**Searching among crystals that contain titanium for a given formation energy**

Which of 13 crystals that contain titanium has a formation energy of -1.714 eV/atom, give or take 0.100 eV/atom? To answer this, we calculate the formation energy of one candidate after another, using r2SCAN in VASP 6.6.1. For every candidate the mean nearest-neighbour distance is known from earlier calculations, and the table below summarises these values.

| candidate | mean nearest-neighbour distance (Å) |
|---|---|
| TiMoGe2 (P-6m2) | 2.6311 |
| Ti2SiGe (C2/m) | 2.6228 |
| Ti3TaSi4Ge4 (C2) | 2.5467 |
| Sc2TiSbO6 (R3) | 2.0316 |
| Hf2Ti2CN3 (R3m) | 2.1906 |
| Sr3HfTiO7 (I4mm) | 2.1331 |
| TiSe2 (rutile) | 2.4936 |
| TiTaCo3Ru3 (P-4m2) | 2.6170 |
| Ti3CN2 (I4/mmm) | 2.1212 |
| ZrTiSe4 (Imma) | 2.5987 |
| Ti2MoCN2 (I4mm) | 2.0948 |
| BaTi2SnO6 (P4/mmm) | 2.1304 |
| TiIr2WO8 (Cmm2) | 1.9287 |

The choice of candidates is guided by earlier results for crystals that contain titanium, in which a larger mean nearest-neighbour distance mostly comes with a higher formation energy.

1. We start with Ti3TaSi4Ge4, whose formation energy comes out as -0.418 eV/atom.
2. The result lies above the target. Following the rule of thumb, we pick a crystal whose mean nearest-neighbour distance is smaller, namely Hf2Ti2CN3 (2.1906 Å), and obtain -1.770 eV/atom.

With this result the search is over, because this crystal is the one being sought.